Sought is the strain along [1-100] under uniaxial stress at which AlBP2 (P3m1) has a density of 2.62 g/cm³ (within 0.01 g/cm³). Calculations with PBE in VASP are used for this. Only the settings -3, -1.5, 0, +1.5 and +3 % can be used for the runs.

A first run at +3 % gives 2.52 g/cm³. It is known that stretching a crystal usually lowers its density. With the current value too low, the search was therefore moved to +1.5 %, which gave 2.54 g/cm³. From a straight line through the last two results, the target is expected near -4.5 %. The run is made at -3 % and gives 2.62 g/cm³. The result lies close enough to the target, and no further runs are needed. In total, three runs were made.